The aim of this search is a median optical transition energy of 3.3 eV within 0.2 eV among 13 crystals of four elements. The median optical transition energy of each candidate was calculated individually with PBEsol in VASP.

The minimum direct gap of each candidate is known from earlier calculations and is listed below.

```json
[
  {"candidate": "LaTaSn2O6 (Fm-3m)", "minimum direct gap (eV)": 1.18},
  {"candidate": "TaAlSn2O6 (Fm-3m)", "minimum direct gap (eV)": 1.78},
  {"candidate": "Sc2In2As3F3 (C2)", "minimum direct gap (eV)": 0.17},
  {"candidate": "Zn3Be2TeS4 (R3m)", "minimum direct gap (eV)": 1.38},
  {"candidate": "ZrGe2SnO6 (P4/mmm)", "minimum direct gap (eV)": 1.61},
  {"candidate": "Sc2In2P3F3 (C2)", "minimum direct gap (eV)": 0.45},
  {"candidate": "ZrSnPb2O6 (P4/mmm)", "minimum direct gap (eV)": 2.38},
  {"candidate": "CuSiSbS (R3m)", "minimum direct gap (eV)": 0.89},
  {"candidate": "Mg2GaAgS4 (I-42m)", "minimum direct gap (eV)": 2.07},
  {"candidate": "LuScC3N6 (Cm)", "minimum direct gap (eV)": 2.25},
  {"candidate": "Sr2TaAlO6 (Fm-3m)", "minimum direct gap (eV)": 3.59},
  {"candidate": "Mg4ZnCdO6 (P-3m1)", "minimum direct gap (eV)": 2.19},
  {"candidate": "ScInC3N6 (Cm)", "minimum direct gap (eV)": 1.85}
]
```

Among crystals of four elements, a larger minimum direct gap has mostly gone with a higher median optical transition energy in earlier results, and I chose candidates accordingly.

The first candidate is Sr2TaAlO6, whose median optical transition energy comes out as 8.7 eV. The value is above the target. Moving to a smaller minimum direct gap, I calculated LaTaSn2O6, whose minimum direct gap is 1.18 eV, and found 4.3 eV. A straight line through the last two results puts the target at a minimum direct gap of about 0.63 eV. Of the remaining candidates, Sc2In2P3F3 comes nearest (0.45 eV), and it gives 2.9 eV. Linearly, the last two results suggest a minimum direct gap of roughly 0.66 eV. The nearest remaining candidate, CuSiSbS (0.89 eV), gives 3.3 eV. With this result, the crystal meets the target value 3.3 eV, and no further candidates were needed.